### Crystals of three elements screened for Young's modulus

Which of 10 crystals of three elements has a Young's modulus of 162.0 GPa, within 6.0 GPa? The Young's modulus is calculated with r2SCAN in GPAW, one candidate at a time.

Below are the candidates with their mean nearest-neighbour distance, taken from earlier calculations.

<table>
<tr><th>candidate</th><th>mean nearest-neighbour distance (Å)</th></tr>
<tr><td>ZnIn2S4 (P-42m)</td><td>2.382</td></tr>
<tr><td>Hf3TaC4 (Pm-3m)</td><td>2.297</td></tr>
<tr><td>AgInTe2 (P-4m2)</td><td>2.789</td></tr>
<tr><td>Si2Ge5C (P-42m)</td><td>2.217</td></tr>
<tr><td>Li2TlPb (Heusler)</td><td>3.029</td></tr>
<tr><td>AgInTe2 (I-42d)</td><td>2.797</td></tr>
<tr><td>LuNiSb (half-Heusler)</td><td>2.695</td></tr>
<tr><td>TiRuTe (half-Heusler)</td><td>2.640</td></tr>
<tr><td>HfTaGe2 (P4/mmm)</td><td>2.654</td></tr>
<tr><td>Sn4Se3S (Pm-3m)</td><td>2.979</td></tr>
</table>

Earlier results for crystals of three elements show that a larger mean nearest-neighbour distance mostly goes with a lower Young's modulus. This guides the choice among these candidates.

First comes AgInTe2 (I-42d). The calculated Young's modulus is 38.6 GPa.

The result is below the target, so we pick a crystal with a smaller mean nearest-neighbour distance. This is TiRuTe, with 2.640 Å. It yields 158.6 GPa.

Its result meets the target of 162.0 GPa. This crystal is the answer.